The question is which of 16 crystals that contain titanium reaches a mean nearest-neighbour distance of 1.84 Å, to within 0.01 Å. Each candidate is calculated separately with PBE, using Quantum ESPRESSO.

The mean atomic mass is known for all candidates and is given below.

```
candidate	structure	mean atomic mass (u)
TiTa2VC2	Pm	80.79
HfTi2MoO8	P422	41.51
TiV2RuO6	R3	34.68
CaLa2TiO6	R-3	46.18
Ba2ZrTiO6	Fm-3m	50.97
Rb2TiCl6	Fm-3m	47.94
Hf2Ti2NbC5	R3m	60.57
Mg2TiSiO6	Cm	22.06
HfTi3VN5	R3m	44.31
SrCaZrTiO6	P4_2/m	36.28
TiAlN2	R3m	25.72
SrCaTiFeO6	F-43m	32.74
Zr2TiN3	C2/m	45.39
Ti2CrCN2	P3m1	31.29
Ti2CN	P-3m1	30.44
SrTi2PbO6	P4mm	48.65
```

Earlier results for crystals that contain titanium show that those with a higher mean atomic mass mostly have a larger mean nearest-neighbour distance. This rule guides the choice of the next candidate.

Candidate 1 is HfTi2MoO8, with a calculated mean nearest-neighbour distance of 1.94 Å. This is too high, so the next candidate should have a lower mean atomic mass. We take SrCaTiFeO6, whose mean atomic mass is 32.74 u. It gives 2.05 Å. Here the rule of thumb fails. The result for SrCaTiFeO6 moved away from the target, so the mean atomic mass is not the whole story. We keep searching. To lower the result, we choose a lower mean atomic mass. The candidate Mg2TiSiO6 (22.06 u) gives 1.85 Å. This result is within the tolerance, so this is the crystal being sought.